The question is at which share of P replaced by As the density of BeSiP2 (R3m) comes to 4.1 g/cm³ to within 0.1 g/cm³. It is answered by calculations with PBEsol in GPAW 26.7.0. Only the settings 0, 25, 75 and 100 % are available for the calculations.

The first run is made at 75 % and gives 3.8 g/cm³. The result lies below the target. A single run cannot indicate the direction of change, so a second is made at 100 %, returning 4.1 g/cm³. That lies within the tolerance, and no further runs are needed.